Setting the lattice parameter b of Cd4SeS3 (Cm) by means of pressure

The lattice parameter b of Cd4SeS3 (Cm) depends on the pressure. The aim is a value of 4.124 Å, within 0.006 Å. The runs use PET-OMAD-S in UPET. Calculations are available only at 0, 2, 4 and 6 GPa.

A first calculation at 0 GPa yields 4.167 Å. A result that is too high calls for a change of setting. The change is chosen because pressure usually shortens the lattice parameters. 2 GPa is taken next. It yields 4.122 Å. This value is close enough to the target. The search is complete.